The aim is to find the biaxial strain in the (11-20) plane at which the minimum direct gap of GaAlSb2 (P3m1) comes to 0.9 eV, within 0.1 eV, using PBE0 calculations in PySCF. Before these calculations, all structures were relaxed with PBE. The accessible settings are limited to -4.5, -3, -1.5 and 0 %, and no intermediate values can be run.

Starting at 0 %, the result is 1.3 eV. With the first run at the end of the available range and its result too high, all remaining candidates lie on one side. −1.5 % is tried next and gives 1.2 eV. Right direction, but not far enough yet. At −4.5 %, further along, the result is 0.9 eV. That result lies within the tolerance, so the search stops here after three runs.